The pressure is sought at which ZrPbSeO2 (P4/mmm) has a minimum direct gap of 1.09 eV within 0.01 eV. Each run is a PBE calculation in FLEUR. Before these calculations, each structure was relaxed with PBEsol. The choice of setting is restricted to 0, 3, 6 and 12 GPa.

First run: 6 GPa, with 0.98 eV.

The result falls short of the target, and one run cannot show the way, so a run at 0 GPa follows. It yields 1.09 eV.

This meets the target within the tolerance, and no further runs are needed.